A series of PBEsol calculations with the unnamed code was used to identify the share of Ga replaced by Al at which the mean nearest-neighbour distance of Ga3InSb2AsP (Cm) comes to 2.490 Å, within 0.001 Å. Calculations are available only at the following settings: 0, 33.3, 66.7 and 100 %.

We began at 33.3 %, which yields 2.486 Å.

The value falls short of the target. To establish the direction of change, a second calculation was performed at 100 %, yielding 2.493 Å.

The straight line through the last two points meets the target at roughly 71 %. We therefore ran 66.7 %, the nearest available setting, and obtained 2.490 Å.

The tolerance is thus satisfied, and the search terminates after three runs.

The calculations described above are listed in the following table in the order in which they were performed.

```
share replaced (%),mean nearest-neighbour distance (Å)
33.3,2.486
100,2.493
66.7,2.490
```